### Search for the thickness of a film with (11-20) faces at which GaInF6 (R-3) reaches a set mean nearest-neighbour distance

The question is at which thickness of a film with (11-20) faces the mean nearest-neighbour distance of GaInF6 (R-3) reaches 1.8565 Å, within 0.0020 Å. I answer it with r2SCAN+D3(BJ)-ATM calculations in the unnamed code. I can run the calculations only at the following settings: 5.2, 7.8, 10.3 and 12.9 Å.

At 10.3 Å, the first calculation yields 1.8825 Å. The value is above the target, and one run does not show the direction. A second run at 5.2 Å gives 1.8562 Å. This is within the tolerance, so I stop here.